# The band gap of GeSnO4 (I-4m2) as a function of biaxial strain in the (100) plane

Target: a band gap of 1.288 eV for GeSnO4 (I-4m2), within 0.030 eV. Setting: biaxial strain in the (100) plane. Method: PBEsol in Quantum ESPRESSO 7.5. Calculations are available only at -4.5, -3, -1.5 and 0 %.

The first run, at -3 %, gives 1.667 eV.
This is too high. One run does not show which way to go. A second run at 0 % gives 1.289 eV.
The tolerance is met, and the search ends here.